### Tuning the lattice parameter b of Si3Ge4Sn (Amm2) by share of Si replaced by Pb

The aim is to find the share of Si replaced by Pb that brings the lattice parameter b of Si3Ge4Sn (Amm2) to 8.44 Å within 0.04 Å, using PBE calculations performed in the unnamed plane-wave code. The available runs are restricted to the settings 0, 33.3, 66.7 and 100 %.

The search starts at 100 %, where the result is 9.03 Å. Because the initial run was made at the extreme setting and its value was too high, the search could continue in one direction only. At 66.7 % the value is 8.69 Å.

The last two results, joined by a straight line, reach the target at roughly 42 %. At 33.3 %, the nearest available setting, the result is 8.46 Å. This lies within the tolerance, and the search is complete after three runs.